**Searching crystals of space group I-4m2 for a target mean nearest-neighbour distance**

Which of 11 crystals of space group I-4m2 has a mean nearest-neighbour distance of 1.8018 Å, within 0.0500 Å? Each candidate is calculated in turn. The calculations use LDA in CP2K 2026.2.

The table below gives the known mean atomic mass of each candidate.

<table>
<tr><th>candidate</th><th>mean atomic mass (u)</th></tr>
<tr><td>AlIn2AsP2</td><td>65.58</td></tr>
<tr><td>GaGeSbS4</td><td>56.05</td></tr>
<tr><td>Y2TeSe2</td><td>92.67</td></tr>
<tr><td>ZrGeO4</td><td>37.98</td></tr>
<tr><td>Si4Ge</td><td>36.99</td></tr>
<tr><td>InGeSbTe4</td><td>117.09</td></tr>
<tr><td>AlB2N3</td><td>15.10</td></tr>
<tr><td>GeSb2Te4</td><td>118.08</td></tr>
<tr><td>Y2VAsO8</td><td>35.97</td></tr>
<tr><td>GeBiSbTe4</td><td>130.54</td></tr>
<tr><td>YInMoGeS8</td><td>52.40</td></tr>
</table>

Among crystals of space group I-4m2, a higher mean atomic mass mostly goes with a larger mean nearest-neighbour distance. Earlier results show this. The choice of candidate follows from it. GaGeSbS4 is calculated first. Its mean nearest-neighbour distance is 2.4493 Å. The result is too high. Next comes AlB2N3, with a lower mean atomic mass of 15.10 u. Its value is 1.6323 Å. A linear estimate from the last two results points to a mean atomic mass near 23.60 u. The closest candidate left is Y2VAsO8, with 35.97 u. Its result is 1.7889 Å. This crystal is the one sought. The search ends.